Which of the lithium vacancies came closest to the wanted defect formation energy

In this example we had 10 lithium vacancies and wanted to find one with a defect formation energy of 0.77 eV, within 0.10 eV. We calculated the defect formation energy with PBEsol in VASP, one candidate at a time. The following table shows the outward shift of the neighbours for each candidate, taken from earlier calculations.

```
candidate    crystal structure                                                                 defect  mean outward shift of neighbours (Å)
LiC6                    P6/mmm   Li vacancy, −3% biaxial strain in the (0001) plane, cell of 41 atoms                                 −0.01
Li3Sb                    Fm-3m                            Li vacancy (next to 8 Li), cell of 31 atoms                                 −0.15
LiBr                    I4/mmm    Li vacancy, +2% biaxial strain in the (001) plane, cell of 31 atoms                                  0.09
LiZn                 CsCl type                                           Li vacancy, cell of 31 atoms                                 −0.22
Li2Si                     R-3m                            Li vacancy (11-fold site), cell of 23 atoms                                 −0.08
LiCoO2                    R-3m                                           Li vacancy, cell of 27 atoms                                  0.05
Li2GePbS4                I-42m                                           Li vacancy, cell of 31 atoms                                 −0.02
Li4ZnRh2Pb                 R3m                             Li vacancy (site 4 of 4), cell of 31 atoms                                 −0.06
Li2CdSiO4                 C2/m  Li vacancy, −2.4% biaxial strain in the (001) plane, cell of 23 atoms                                  0.04
Li3Ag3BrCl5               P3m1                             Li vacancy (site 1 of 3), cell of 35 atoms                                  0.14
```

We used a trend seen in earlier results for lithium vacancies: those with a larger outward shift of the neighbours mostly had a higher defect formation energy. This guided which candidate we picked.

We began with the Li vacancy in Li2CdSiO4 and obtained a defect formation energy of 3.97 eV. Since the value was too high, the next candidate needed a smaller outward shift of the neighbours. We took the Li vacancy in LiZn (−0.22 Å), which gave 0.72 eV. This crystal met the target of 0.77 eV within the tolerance, so we stopped.